Sought: the biaxial strain in the (001) plane that gives Al4Ga2AsP5 (Cm) a density of 2.96 g/cm³, within 0.01 g/cm³. All runs were made with GFN1-xTB in tblite. No settings other than 0, +1, +2 and +3 % were considered in the calculations.

A first run is made at 0 %. It gives 3.03 g/cm³.

The next run used +2 %, which gave 2.96 g/cm³. This setting was chosen on the side indicated by physics, since stretching a crystal usually lowers its density and the preceding value was too high.

The deviation from the target is within the tolerance. The search was therefore closed.